What we set out to find was the biaxial strain in the (11-20) plane that brought the in-plane stress of NbN (WC type) to -13.182 GPa within 1.000 GPa, using PET-OMAD-S calculations in UPET 0.3.1. Only the settings -2, -1, +1 and +2 % are admissible for the calculations.

We opened with a run at +1 %. It returned 6.356 GPa. At this point the value was too high. We knew that more stretching needs more tensile stress, so we moved to -1 %, which gave -6.364 GPa.

We drew a straight line through the last two points, which hit the target near -2.1 %. We ran at -2 %, the closest setting we had, and got -13.284 GPa. That landed within the tolerance, which ended the search.

Here are all the runs we just went through, in the order we did them.

| strain (%) | in-plane stress (GPa) |
|---|---|
| 1 | 6.356 |
| -1 | -6.364 |
| -2 | -13.284 |